This search covers 11 crystals of three elements. The target is a linear thermal expansion coefficient at 300 K of 4.1 ×10⁻⁶/K, with a tolerance of 0.4 ×10⁻⁶/K, and I calculate the candidates singly with PET-OMAD-S in UPET.

Earlier calculations already provide the formation energy of each candidate. I list these values here.

```json
[
  {"candidate": "ZnCd2Se3 (I-4m2)", "formation energy (eV/atom)": -0.590},
  {"candidate": "K4H3Cl (Pm-3m)", "formation energy (eV/atom)": -0.634},
  {"candidate": "Al3GaSb4 (P-43m)", "formation energy (eV/atom)": -0.117},
  {"candidate": "CaAuSb (half-Heusler)", "formation energy (eV/atom)": -0.828},
  {"candidate": "AlIn2P3 (I-4m2)", "formation energy (eV/atom)": -0.313},
  {"candidate": "Ti3InC (Pm-3m)", "formation energy (eV/atom)": -0.630},
  {"candidate": "Ga2BSb3 (P3m1)", "formation energy (eV/atom)": 0.172},
  {"candidate": "Pd3PtAs8 (R-3)", "formation energy (eV/atom)": -0.390},
  {"candidate": "Si4GeC3 (P-43m)", "formation energy (eV/atom)": 0.165},
  {"candidate": "SrPd2P2 (I4/mmm)", "formation energy (eV/atom)": -0.898},
  {"candidate": "Mg3ZnTe4 (P-43m)", "formation energy (eV/atom)": -0.709}
]
```

Among crystals of three elements, earlier results show that a higher formation energy mostly goes with a smaller linear thermal expansion coefficient at 300 K. I let this guide which candidate to try.

1. The first calculation, for K4H3Cl, gives 13.9 ×10⁻⁶/K.
2. The value is above the target. I therefore chose Si4GeC3, with its higher formation energy of 0.165 eV/atom, and got 1.9 ×10⁻⁶/K.
3. The value is below the target. I therefore chose Al3GaSb4, with its lower formation energy of -0.117 eV/atom, and got 4.2 ×10⁻⁶/K.

I therefore ended the search here, since this is the crystal I set out to find.